# Finding the right biaxial strain in the (001) plane for a chosen volume per atom in Si2GeSn (Pmm2)

The goal is a volume per atom of 25.298 Å³ for Si2GeSn (Pmm2), give or take 0.060 Å³. The question is what biaxial strain in the (001) plane gets there. We use r2SCAN calculations in VASP 6.6.1 to find out. Runs were possible at a fixed set of settings only. These were 0, +1.5, +3 and +4.5 %.

A first calculation at 0 % gives 24.032 Å³. The current value is too low. Here the physics helps, since stretching a crystal usually gives it more volume. The next setting is therefore +1.5 %. It gives 24.469 Å³. A straight line through the last two runs hits the target at about +4.3 %. The nearest available setting is +4.5 %. It gives 25.303 Å³. This is close enough to the target of 25.298 Å³. The search stops after three runs.